We want to find the share of Hf replaced by Zr at which Hf2TeSe2S (single layer) has a lattice parameter a of 3.8377 Å, to within 0.0020 Å. The calculations are done with r2SCAN in VASP. No settings other than 0, 25, 50, 75 and 100 % can be used for a run.

We start at 50 % and obtain 3.8120 Å. That is too low. With one run we cannot tell which way to go, so a second run is made at 25 %. It gives 3.8041 Å. That moved away from the target, so the next run is at 75 %, on the other side. Result: 3.8248 Å. Since the last step moved toward the target but fell short, we continue in the same direction to 100 %, which yields 3.8371 Å. This lies within the tolerance around the target of 3.8377 Å, so the search ends after four runs.